We have 11 lead-doped crystals and want one with a substitution energy of 1.978 eV, allowing 0.200 eV. Calculations with PET-OMat-S in UPET are made for one candidate at a time.

Earlier calculations give the following values of change in volume per atom for the candidates.

```json
[
  {"candidate": "AgInTe2", "crystal structure": "I-42d", "defect": "Pb-doped, cell of 32 atoms", "change in volume (%)": 1.23},
  {"candidate": "NbGeSb", "crystal structure": "P4/nmm", "defect": "Pb-doped, cell of 24 atoms", "change in volume (%)": 0.58},
  {"candidate": "Nb3Ga", "crystal structure": "Pm-3n", "defect": "Pb-doped, cell of 32 atoms", "change in volume (%)": 1.59},
  {"candidate": "Al3Ga3PN5", "crystal structure": "P3m1", "defect": "Pb-doped, cell of 36 atoms", "change in volume (%)": 4.43},
  {"candidate": "GaCuSe2", "crystal structure": "I-42d", "defect": "Pb-doped, −1.6% biaxial strain in the (001) plane, cell of 32 atoms", "change in volume (%)": 2.79},
  {"candidate": "GaP", "crystal structure": "zinc blende", "defect": "Pb-doped, cell of 32 atoms", "change in volume (%)": 2.35},
  {"candidate": "ScInN2", "crystal structure": "R-3m", "defect": "Pb-doped, cell of 28 atoms", "change in volume (%)": 3.07},
  {"candidate": "NaBiTe2", "crystal structure": "R-3m", "defect": "Pb-doped, cell of 28 atoms", "change in volume (%)": -0.06},
  {"candidate": "MgZnAl4S8", "crystal structure": "F-43m", "defect": "Pb-doped, cell of 28 atoms", "change in volume (%)": 4.16},
  {"candidate": "LiAlS2", "crystal structure": "R3m", "defect": "Pb-doped, cell of 28 atoms", "change in volume (%)": 4.66},
  {"candidate": "SrHfO3", "crystal structure": "I4/mcm", "defect": "Pb-doped, cell of 40 atoms", "change in volume (%)": 0.23}
]
```

We let earlier results for lead-doped crystals guide the choice. In those, a larger change in volume per atom mostly came with a higher substitution energy.

We begin with Pb-doped Al3Ga3PN5, for which the calculation gives 5.214 eV.

This is too high, so we turn to a crystal with a smaller change in volume per atom: Pb-doped Nb3Ga, whose change in volume per atom is 1.59 %. It gives 1.139 eV.

By a straight-line estimate, we want a change in volume per atom of about 2.17 %. The remaining candidate closest to this is Pb-doped GaP, at 2.35 %, and it gives 1.917 eV.

This is the crystal we were looking for, and the search ends here after three runs.